### Finding the pressure that gives Co7Cu2Ag3 (P3m1) the lattice parameter a we want

For Co7Cu2Ag3 (P3m1), we look for the pressure that brings the lattice parameter a to 2.5652 Å, within 0.0020 Å. Each run uses PBEsol in VASP 6.6.1. The runs are limited to 0, 2.5, 5 and 10 GPa, and nothing in between.

We start at 0 GPa and get 2.5876 Å. Right now we are too high. Here the physics helps: pressure usually shortens the lattice parameters. That points us to 2.5 GPa, which gives 2.5767 Å. A straight line through the last two runs hits the target at about 5.1 GPa. The nearest setting we can use is 5 GPa, and it gives 2.5664 Å. Close enough: the result sits within the tolerance, so the search ends here.